Choosing the strain along [111] under uniaxial stress that gives HfRu (CsCl type) its target density

Task: determine the strain along [111] under uniaxial stress for which the density of HfRu (CsCl type) equals 13.04 g/cm³ to within 0.01 g/cm³, using BLYP calculations in Quantum ESPRESSO 7.5. Restrict the search to -1.5, 0, +1.5 and +3 %, since these are the only settings at which runs can be carried out.

A first calculation at +3 % yields 12.98 g/cm³. So far the result is too low, and stretching a crystal usually lowers its density. This points to 0 %, where we obtain 13.10 g/cm³. A straight line through the two latest results meets the target near +1.5 %, so the next run is at +1.5 %: 13.04 g/cm³. This falls within the tolerance, which ends the search.

Below is a summary of every run, listed in the order in which it was done.

```
strain (%)  density (g/cm³)
3                     12.98
0                     13.10
1.5                   13.04
```